Crystals of space group C2/m with a given Debye temperature

Which of 9 crystals of space group C2/m has a Debye temperature of 521.95 K, within 7.00 K? The Debye temperature is calculated for one candidate at a time with MACE-MPA-0 in MACE. For each candidate, the mean nearest-neighbour distance from earlier calculations is as follows.

\begin{tabular}{lr}
\hline
candidate & mean nearest-neighbour distance (Å) \\
\hline
Li2TaBiN4 & 2.1569 \\
Ti2TaNbO8 & 2.0114 \\
Nb2V4N3 & 2.0210 \\
KHf2TiO6 & 2.0703 \\
Ca2ScRuO6 & 2.0608 \\
Ir6Ru & 2.7069 \\
Mg2SiGeO6 & 1.8916 \\
LaY5Ta2O14 & 2.1105 \\
Co3Pt2 & 2.5701 \\
\hline
\end{tabular}

Earlier results for crystals of space group C2/m show that those with a larger mean nearest-neighbour distance mostly have a lower Debye temperature, which guides the choice of candidates.

For Ir6Ru, the first candidate, the Debye temperature comes out as 461.06 K.

Too low, so the search turns to a smaller mean nearest-neighbour distance, choosing Li2TaBiN4 (2.1569 Å), which gives 380.08 K.

Against the rule of thumb, Li2TaBiN4 lies further from the target, a sign that mean nearest-neighbour distance is not all that counts. Since the value is too low, Mg2SiGeO6 follows, with its smaller mean nearest-neighbour distance of 1.8916 Å. The result is 665.19 K.

The last two results, joined by a straight line, point to a mean nearest-neighbour distance near 2.0249 Å. Among those left, Nb2V4N3 at 2.0210 Å is closest, and it gives 524.88 K.

This meets the target of 521.95 K within the tolerance, so the crystal is the one looked for.